The question is at which shear strain between [001] and [110] the minimum direct gap of InAlSb2 (P-4m2) reaches 0.486 eV, within 0.006 eV. Calculations with LDA in GPAW answer it. Runs are available only at the following settings: 0, +1.5, +3 and +4.5 %.

At 0 % the result is 0.612 eV. The first setting tried was the outermost one available. The value it produced was too high. Only one direction is left open. The next run uses +3 % and returns 0.547 eV.

A straight line through the two latest points reaches the target at roughly +5.8 %. The setting +4.5 % comes closest. The run there gives 0.483 eV. The result matches the target of 0.486 eV within the tolerance. The search stops after three runs.